Which of 8 crystals of 5 elements has a minimum direct gap of 5.29 eV, within 0.10 eV? The minimum direct gap is calculated with PBE+D3(BJ) in CP2K 2026.2, one candidate at a time. The geometries had been relaxed with PBEsol before the present calculations. For each candidate, the mean atomic mass is known in advance. The table lists it.

| candidate | structure | mean atomic mass (u) |
|---|---|---|
| NaZnSiHO4 | P2_12_12_1 | 22.7 |
| Rb2Ag2SiGeO6 | C2 | 48.6 |
| Cs2Ag2SiGeO6 | C2 | 56.5 |
| K2Ag2SiGeO6 | C2 | 40.9 |
| CaLiSnHO4 | P2_1 | 28.8 |
| ZnHgSiSe2S2 | P-4 | 73.7 |
| CaLiGeHO4 | P2_1 | 23.1 |
| CaLiSiHO4 | P2_1 | 17.5 |

Earlier results for crystals of 5 elements show that those with a higher mean atomic mass mostly have a smaller minimum direct gap. This guides the choice of candidates.

Run 1: CaLiSnHO4, with a minimum direct gap of 2.92 eV.

The value is too low. The candidate CaLiSiHO4 has a lower mean atomic mass, 17.5 u, and its result is 5.34 eV.

With this result inside the tolerance, the crystal is identified and the search is complete after two runs.